## Search over pressure for the density of Na3SbO3 (I-43m)

At which pressure does the density of Na3SbO3 (I-43m) reach 4.31 g/cm³, within 0.03 g/cm³? Calculations with PBEsol in GPAW 26.7.0 answer this. The available settings are limited to 0, 3, 6 and 9 GPa.

At 3 GPa, the first result is 3.96 g/cm³.
So far the value was too low. The next setting, 9 GPa, lies on the side indicated by the fact that pressure raises the density. Its result was 4.31 g/cm³.
The target of 4.31 g/cm³ is met within the tolerance, and the search is complete.